### On the pressure required for a given lattice parameter a of MgTe (wurtzite)

At what pressure does the lattice parameter a of MgTe (wurtzite) reach 4.4849 Å, to within 0.0070 Å? This question is addressed here by calculations with PBEsol in Quantum ESPRESSO 7.5. The set of settings at which calculations were possible is limited to 0, 1, 2, 3 and 4 GPa.

Calculated at 0 GPa, the value is 4.5584 Å. Given that the present result is too high, and given that pressure usually shortens the lattice parameters, the appropriate next setting is 1 GPa. It gives 4.5192 Å. Drawing a straight line through the two most recent results suggests about 1.9 GPa. The run is therefore made at 2 GPa, the nearest available setting, and yields 4.4843 Å. With this result inside the tolerance, the search is complete after three runs.

The runs described above are collected in the following table, in the order in which they were carried out.

```json
[
  {"pressure (GPa)": 0, "a (Å)": 4.5584},
  {"pressure (GPa)": 1, "a (Å)": 4.5192},
  {"pressure (GPa)": 2, "a (Å)": 4.4843}
]
```